## Candidates among crystals that contain magnesium for a set minimum direct gap

We want a crystal among 13 crystals that contain magnesium whose minimum direct gap is 1.40 eV to within 0.10 eV. Each candidate is calculated separately with PW91 in FLEUR. The calculations start from structures that had already been relaxed with PBE. Known values of mean atomic mass for all candidates:

| candidate | mean atomic mass (u) |
|---|---|
| Mg2HfGeO6 (R3) | 39.57 |
| Mg6ZnCdSe8 (C2/m) | 59.71 |
| Mg4PI5 (P-62m) | 76.27 |
| CaMgF4 (P4/mmm) | 23.40 |
| MgZnO2 (P3m1) | 30.42 |
| MgSnO3 (cubic perovskite) | 38.20 |
| Mg4PCl5 (P-62m) | 30.54 |
| Mg7ZnO8 (P2/m) | 22.72 |
| Ca2Mg4Bi3As (Cm) | 87.92 |
| MgHfO3 (I4/mcm) | 50.16 |
| Mg2Cd2TeSe3 (Cm) | 79.74 |
| Mg2ZnS3 (P3m1) | 35.03 |
| MgZnO2 (R-3m) | 30.42 |

Among crystals that contain magnesium, a higher mean atomic mass has mostly gone with a smaller minimum direct gap in earlier results, and the search uses this. The search starts with Mg2HfGeO6, which yields 3.81 eV. The result lies above the target. A crystal with a higher mean atomic mass comes next, Mg4PI5 (76.27 u), and gives 1.37 eV. The result meets the target, so this crystal ends the search.